**In3AsP2 (P3m1): maximum zone-centre phonon frequency without LO shift as controlled by biaxial strain in the (0001) plane**

Using LDA in the unnamed plane-wave code, the biaxial strain in the (0001) plane was adjusted from run to run to bring the maximum zone-centre phonon frequency without LO shift of In3AsP2 (P3m1) to 326.76 cm⁻¹, within 0.60 cm⁻¹. The available settings are limited to -1.5, -0.75, 0, +0.75 and +1.5 %.

Starting at 0 %, the value obtained is 328.10 cm⁻¹. As the result exceeds the target and one run cannot indicate the way to go, a further calculation is done at +0.75 %, with a result of 325.27 cm⁻¹. Between the neighbouring settings 0 % and +0.75 % the result passes through 326.76 cm⁻¹, but no available setting lands within the tolerance. The best is 0 %, which gave 328.10 cm⁻¹. By linear interpolation the target would be reached at about +0.36 %.